This search looks for the biaxial strain in the (0001) plane that brings the minimum direct gap of Ba2CuO2F (R-3m) to 4.942 eV within 0.010 eV, using the unnamed plane-wave code with RS-DDH. Before these calculations, the crystal structures had been relaxed with r2SCAN. The set of settings that can be run is fixed to -1, 0, +1 and +2 %.

To begin, we calculate at +2 %. The result is 4.734 eV. With the first run at the end of the range already too low, every remaining candidate lies on one side. The workflow picks +1 % and obtains 4.803 eV. From the last two runs, a linear estimate lands at about −1.0 %. The closest setting we have is −1 %. There the value is 4.946 eV. The result falls within the tolerance, which completes the search.